For TiO2 (C2/m), which biaxial strain in the (001) plane gives a band gap of 2.737 eV within 0.004 eV? Calculations with LDA in SIESTA decide. Runs can be made only at 0, +0.8, +1.6 and +2.4 %.

Starting at +0.8 %: 2.764 eV. The value is too high. One run does not give the direction, so a second run follows at +1.6 %: 2.736 eV.

This is close enough to the target, and the search ends here after two runs. Interpolating between the runs gives about +1.571 % for exactly 2.737 eV.